**Finding the biaxial strain in the (100) plane that gives AlGa3O6 (Cm) a desired mean nearest-neighbour distance**

The aim here is to find the biaxial strain in the (100) plane at which AlGa3O6 (Cm) has a mean nearest-neighbour distance of 1.8377 Å to within 0.0007 Å. We address this with MACE-MPA-0 in MACE. Runs are available at -2.4, -1.6, -0.8 and 0 % and at no other settings.

At -0.8 %, the starting point, the result is 1.8474 Å. The value so far is too high. Since stretching a crystal usually moves its atoms apart, the next run moved to -1.6 %, which gave 1.8423 Å. The linear estimate based on the last two runs is about -2.32 %. Running at -2.4 %, the nearest setting on offer, gives 1.8374 Å. The result falls within the tolerance, so this setting is the one we keep.